We run VASP with PBEsol at several values of the thickness of a hydrogen-capped film with (110) faces until the ionisation energy of GeSn (zinc blende) lies within 0.02 eV of 4.46 eV. Runs are possible only at 4.3, 6.5, 8.7 and 10.8 Å, and the search therefore stays within this set.

We start at 4.3 Å and obtain 4.88 eV. An extreme setting opens the search, and its result exceeds the target. The remaining candidates therefore all lie on one side. The protocol now runs 8.7 Å and records 4.47 eV. The result meets the target of 4.46 eV within the tolerance, so the search stops here.